# Screening of crystals of space group P-6m2 with respect to density

Which of 12 crystals of space group P-6m2 has a density of 5.0 g/cm³, within 0.3 g/cm³, was determined by calculating the density of the candidates one by one with PW91 in SIESTA 5.4.2.

The candidates are listed below together with their known mean atomic mass.

```
candidate,mean atomic mass (u)
CaCdAsCl,66
Pb6SeS5,124
Ni2AuSn,108
InCu2Ag3,94
Zr2V,78
HfGeO4,53
KHfPBr2,82
Hf2V,136
ZnCdAsCl,72
Ti2P4Te,50
TaInS2,90
Y2Al3Cd3,74
```

Earlier results for crystals of space group P-6m2 show that those with a higher mean atomic mass mostly have a higher density. This trend was used to guide the choice of candidates.

The calculation for TaInS2, chosen as the first candidate, yielded 6.9 g/cm³.

A crystal with a lower mean atomic mass was required, since the result was too high. For ZnCdAsCl, with 72 u, the calculation yielded 4.6 g/cm³.

According to a linear estimate, the target corresponded to a mean atomic mass of about 75 u. The next candidate was Y2Al3Cd3 (74 u), which gave 5.0 g/cm³.

Agreement within the tolerance was thereby obtained, and the search among the crystals was ended after three runs.